**Tuning the minimum direct gap of PbTiO3 (P4mm) by strain along [110] under uniaxial stress**

This search looks for the strain along [110] under uniaxial stress at which PbTiO3 (P4mm) has a minimum direct gap of 1.90 eV, within 0.02 eV. Each run uses PBE in PySCF. The crystal structures were relaxed with PBEsol before these calculations. Runs are available only at 0, +1.5, +3 and +4.5 %.

Starting at 0 %, the calculation gives 2.12 eV. The starting setting was the most extreme one available. Its value exceeded the target. Settings on the far side do not exist, so the search moved the other way. With +3 %, the value is 1.76 eV. From a straight line through the last two runs, the target lies at about +1.8 %. At +1.5 %, the nearest setting, the result is 1.91 eV. No further runs are needed. The tolerance is met.